Which pressure brings the volume per atom of HfSe2 (CdI2 type) to 22.694 Å³, within 0.200 Å³? PET-OMat-S+D3(BJ) calculations in UPET give the answer. Settings are limited to 0, 1, 2 and 4 GPa.

First run at 0 GPa: 24.268 Å³. The value so far is too high. Since pressure lowers the volume per atom, the next run uses 2 GPa, which gives 23.175 Å³. Moving further in the same direction, to 4 GPa, gives 22.357 Å³. The results for 2 GPa and 4 GPa lie on either side of the target 22.694 Å³, but neither is within tolerance. The closest is 4 GPa at 22.357 Å³. A straight line between the two results reaches the target at about 3.2 GPa.